## The maximum zone-centre phonon frequency without LO shift across crystals that contain nickel: a search for a set value

Which of 14 crystals that contain nickel has a maximum zone-centre phonon frequency without LO shift of 601.4 cm⁻¹, within 10.0 cm⁻¹, is determined by calculating the maximum zone-centre phonon frequency without LO shift of one candidate at a time with SevenNet-0 in SevenNet 0.13.0.

The candidates and their mean nearest-neighbour distance, known from earlier calculations, are as follows.

```
candidate             mean nearest-neighbour distance (Å)
Ni2PBr (P-6m2)                                     2.3965
Ni3PdGe4 (Pm)                                      2.4001
NiCuPdSb (Pmmm)                                    2.6666
Ni3B (R-3c)                                        1.9203
FeNiF4 (Cmmm)                                      2.0190
FeNi2 (I4/mmm)                                     2.4428
Ni7Pd (Pmmm)                                       2.4580
SrCaNi4As4 (C2/m)                                  2.5248
Fe2Co2Ni3Pt (Pmm2)                                 2.4953
In2Co2NiAu (P3m1)                                  2.5996
VNiPt (Imm2)                                       2.5981
LiIn3Ni6Sb3 (P-6m2)                                2.6518
NiPdSi2 (P2_1/m)                                   2.3590
Ti4Co3Ni5Sn4 (P-43m)                               2.6408
```

For crystals that contain nickel, earlier results indicate that the maximum zone-centre phonon frequency without LO shift is mostly lower where the mean nearest-neighbour distance is larger. This trend is used to select the next candidate.

VNiPt is calculated first. Its maximum zone-centre phonon frequency without LO shift is 217.3 cm⁻¹. As the result lies below the target, Ni3B is chosen next for its smaller mean nearest-neighbour distance of 1.9203 Å. It yields 597.5 cm⁻¹. With this result the target of 601.4 cm⁻¹ is met within the tolerance, and the search among the crystals ends here.